## Finding the biaxial strain in the (0001) plane that gives Mg2ZnO3 (P-3m1) a target birefringence

At which biaxial strain in the (0001) plane does the birefringence of Mg2ZnO3 (P-3m1) come to -0.004, within 0.001? Calculations with PBEsol in the unnamed code answer the question. For this question, the data set offers runs at -1, 0, +1 and +2 % and nowhere else.

A first run at −1 % returns 0.013.

A value that is too high at the outermost setting leaves only one direction open. The search therefore tries +1 % next and obtains 0.001.

The last two runs, joined by a straight line, point to about +1.8 %. The closest available setting, +2 %, gives -0.004.

This lies within the tolerance, so the search stops.